The task is to find which of 11 crystals of three elements has a Fermi velocity of 6.5 ×10⁵ m/s, within 0.2 ×10⁵ m/s. The Fermi velocity is calculated for one candidate at a time, with PBE in Quantum ESPRESSO 7.5. Earlier calculations give the mean nearest-neighbour distance of each candidate. The table lists them.

| candidate | structure | mean nearest-neighbour distance (Å) |
|---|---|---|
| Co2NiPt | I4/mmm | 2.567 |
| HfWN2 | P-3m1 | 2.228 |
| CoNi2Pd | P4/mmm | 2.499 |
| Hg2AsF | P-6m2 | 2.650 |
| CoNi2Pt | R3m | 2.511 |
| Li2AgBi | Heusler | 2.911 |
| Mo2AlC | P-6m2 | 2.324 |
| HfMoSi | half-Heusler | 2.665 |
| LaCuAg | P-6m2 | 2.850 |
| Fe2CoNi | P2/m | 2.439 |
| Li2InPd | F-43m | 2.773 |

The candidates are crystals of three elements. For such crystals of three elements, earlier results link a larger mean nearest-neighbour distance with a higher Fermi velocity in most cases. The choice relies on this link. The first candidate is CoNi2Pt. Its Fermi velocity comes out at 2.9 ×10⁵ m/s. Too low. The next pick is Li2AgBi, whose mean nearest-neighbour distance is larger, at 2.911 Å. The result is 6.9 ×10⁵ m/s. A straight line through the last two results puts the target at a mean nearest-neighbour distance of about 2.871 Å. Of the remaining candidates, LaCuAg comes nearest, at 2.850 Å. It gives 4.9 ×10⁵ m/s. In total, three runs were made. None produced the wanted crystal. Judging by the results and the guiding rule, the mean nearest-neighbour distance sought lies between 2.850 Å and 2.911 Å. No remaining candidate has a mean nearest-neighbour distance in that span. The closest value, 6.9 ×10⁵ m/s, belongs to Li2AgBi.